**Selecting from crystals of space group Cm that contain tellurium by volume per atom**

Among 15 crystals of space group Cm that contain tellurium, we look for one with a volume per atom of 32.894 Å³, within 0.300 Å³. The volume per atom is calculated with PBE using VASP 6.6.1, for one candidate after another.

We start from the mean atomic mass, which is known for all candidates. It is listed here:

| candidate | mean atomic mass (u) |
|---|---|
| CuAu2TeS3I | 101.0 |
| Zn5Te3Se2 | 86.8 |
| Ge2Bi2Te3S2 | 112.2 |
| Li4SiGeTe6 | 74.5 |
| Ge2BiSbTe5 | 123.8 |
| GeSnTeS | 87.8 |
| Ge2BiSbTe4Se | 118.4 |
| Cd4TeSe2S | 95.9 |
| Ge2Sb2Te3S2 | 92.9 |
| Ge2As2Te3S2 | 82.4 |
| ScSb3Te3Se3 | 103.0 |
| Li2P2Te3S3 | 55.5 |
| Na2BiSbTeS3 | 75.1 |
| Zn3Hg2Te2Se2S | 104.3 |
| Sn4TeSeS6 | 72.8 |

Earlier results for crystals of space group Cm that contain tellurium show that those with a higher mean atomic mass mostly have a larger volume per atom, and this guides the choice of candidates.

The first candidate is Ge2Bi2Te3S2, with a volume per atom of 32.197 Å³.

As the value falls short of the target, a crystal with a higher mean atomic mass is chosen next. This is Ge2BiSbTe4Se, at 118.4 u, and the result is 32.268 Å³.

That is too low, so the next candidate should have a higher mean atomic mass: Ge2BiSbTe5, at 123.8 u. It gives 33.054 Å³.

Since the result lies within the tolerance of the target, this is the crystal we were searching for.